Selecting a crystal by effective hole mass from crystals that contain aluminium

An effective hole mass of 0.635 mₑ, within 0.020 mₑ, is the target for a search among 9 crystals that contain aluminium. The calculations use SCAN in GPAW, one candidate after another. The crystal structures were relaxed with PBEsol beforehand.

Each candidate's band gap, as found in earlier calculations, appears in the table below.

| candidate | structure | band gap (eV) |
|---|---|---|
| AlGaIn2P4 | Pm | 1.35 |
| Al3GaO6 | R3 | 5.58 |
| Al3AsP2 | I-4m2 | 1.80 |
| AlGaS3 | R3c | 2.04 |
| Al3P2N | P3m1 | 0.48 |
| AlGa2InS6 | R3 | 1.37 |
| Al4GaP5 | Imm2 | 1.91 |
| Al2InAs2P | P3m1 | 1.21 |
| Al2SbAs | P-4m2 | 0.99 |

The search is guided by a trend seen in earlier results for crystals that contain aluminium: where the band gap is larger, the effective hole mass is mostly larger as well.

The search starts with Al3AsP2, which gives 0.328 mₑ.

Too low, so the search moves to a larger band gap. The choice is AlGaS3, with 2.04 eV, which gives 0.619 mₑ.

Its result meets the target of 0.635 mₑ within the tolerance, and the search among the crystals ends.